For KNbO3 (Amm2), the task is to locate the biaxial strain in the (100) plane that gives a mean nearest-neighbour distance of 2.0853 Å, with a tolerance of 0.0010 Å. The runs are done with PBEsol in VASP 6.6.1. We cannot choose the setting freely, because runs are possible only at -1, 0, +1 and +2 %.

At 0 %, the starting point, the result is 2.0775 Å. The result is too low, but from one point we cannot yet see the direction. A second run at +1 % gives 2.0694 Å. A straight line through the last two runs reaches the target at about -1.0 %. The nearest setting available is -1 %, which gives 2.0856 Å. With this value inside the tolerance, the search is complete after three runs.